# Looking through single layers that contain chlorine for the right ionisation energy

Which of the 15 single layers that contain chlorine has an ionisation energy of 6.59 eV, give or take 0.10 eV? I checked one candidate at a time with PBEsol calculations in GPAW. From calculations done before, the band gap of each candidate is as follows:

| candidate | band gap (eV) |
|---|---|
| CaMg4ZnCl12 | 4.90 |
| MgZnBrCl3 | 4.09 |
| CuCl | 1.37 |
| LiBiCl4 | 2.79 |
| As2BrClO2 | 2.81 |
| ZrHfP2ICl | 1.07 |
| InCl3 | 3.98 |
| BiSbCl6 | 2.80 |
| ScCl3 | 3.89 |
| Mg3Br4Cl2 | 5.16 |
| Mg2Br3Cl | 3.46 |
| GaTeCl | 2.30 |
| CdBiClO2 | 3.18 |
| CdGeCl6 | 2.66 |
| CuBiCl4 | 0.76 |

The guide here was a trend from earlier results for single layers that contain chlorine, in which a larger band gap mostly comes with a higher ionisation energy.

The first candidate was MgZnBrCl3, and its ionisation energy came out as 7.42 eV. That is too high, so the next candidate needed a smaller band gap: CdBiClO2, with 3.18 eV. It gave 6.85 eV. The last two results, joined by a straight line, point to a band gap of about 2.76 eV. Among those left, LiBiCl4 is closest with 2.79 eV. Its result was 7.38 eV. Against the rule of thumb, LiBiCl4 took the result further from the target, which shows that the band gap isn't all that matters. To bring the value down, I chose CuCl, with a smaller band gap of 1.37 eV, and it gave 5.42 eV. Going by a straight line through the last two results, a band gap of about 2.22 eV should hit the target. That made GaTeCl, with 2.30 eV, the next choice, and it gave 6.53 eV. That puts it within the tolerance, so I stopped the search with this crystal.